### Searching crystals that contain zirconium for a given formation energy

Question: which of 11 crystals that contain zirconium has a formation energy of -0.889 eV/atom, within 0.090 eV/atom? The formation energy is calculated with MACE-MPA-0 in MACE, one candidate at a time.

The mean nearest-neighbour distance of each candidate is known from earlier calculations and listed below.

```
candidate    structure  mean nearest-neighbour distance (Å)
Zr5TiV2C4N4       P2/m                                 2.21
YZr2Ti            P3m1                                 3.08
ZrCdB2O6           R-3                                 1.56
ZrHf4C4O           R3m                                 2.27
NaZr2BiO6         Amm2                                 2.11
Zr2InCoAu         Cmmm                                 2.69
Zr2NbGeO8        P-4m2                                 2.01
ZrMoCS           P-6m2                                 2.30
SrZrSeO2        P4/mmm                                 2.41
BaSrZrSnO6      P4/mmm                                 2.25
Ba2ZrPbO6         I4/m                                 2.27
```

Guide: among crystals that contain zirconium, earlier results link a larger mean nearest-neighbour distance with a higher formation energy in most cases.

1. Starting with Zr2NbGeO8, the calculation gives -2.741 eV/atom.
2. Too low, so next a crystal with a larger mean nearest-neighbour distance: Zr2InCoAu, at 2.69 Å. It gives -0.493 eV/atom.
3. The last two results give a linear estimate of about 2.57 Å for the mean nearest-neighbour distance. Among the rest, SrZrSeO2 (2.41 Å) is nearest. It gives -2.586 eV/atom.

After three runs, the search ends without a match. The results so far and the rule that guided the search put the wanted mean nearest-neighbour distance between 2.41 Å and 2.69 Å, but no untried candidate falls in that range. The closest result was that of Zr2InCoAu, at -0.493 eV/atom.